This report tracks a search among 12 crystals of space group P3m1 for a band gap of 0.45 eV within 0.07 eV, using HSE06 in VASP 6.6.1, one candidate per run. Structures come from an earlier relaxation with PBE. Each candidate's mean atomic mass is known beforehand:

| candidate | mean atomic mass (u) |
|---|---|
| CaGaGeH | 46 |
| ZrHfSiO6 | 44 |
| ZrSi5Ge6 | 56 |
| InBN2 | 38 |
| Mn2TeO | 63 |
| AuBiTe2 | 165 |
| CaGaSnH | 57 |
| Ga2InB3N6 | 31 |
| CaGaSiH | 35 |
| Al4Sb3As | 69 |
| Na2Li2TeSe3 | 53 |
| In4As3P | 89 |

Among crystals of space group P3m1, a higher mean atomic mass has mostly gone with a smaller band gap in earlier results, and the choice follows this.

Starting with CaGaGeH, we obtain a band gap of 0.98 eV. Since the value is too high, we pick Mn2TeO, whose mean atomic mass is higher at 63 u. The result is 0.00 eV. A straight line through the last two results puts the target at a mean atomic mass of about 55 u. Of the remaining candidates, ZrSi5Ge6 comes nearest (56 u) and gives 0.50 eV. This crystal fits the target within tolerance, so the search stops here.